We search for the biaxial strain in the (0001) plane that brings the density of InSbSe3 (R3m) to 5.72 g/cm³ ± 0.01 g/cm³. All runs use rVV10 in the unnamed code. The choice of setting is limited to -1.5, -0.75, 0, +0.75 and +1.5 %.

A first calculation at 0 % yields 5.75 g/cm³. The value so far is too high. Since stretching a crystal usually lowers its density, the next setting is +1.5 %. It gives 5.68 g/cm³. From a straight line through the last two points, the target lies at about +0.64 %. The run at +0.75 % gives 5.71 g/cm³. This meets the target. At +0.75 % the value is 5.71 g/cm³. The search took three runs.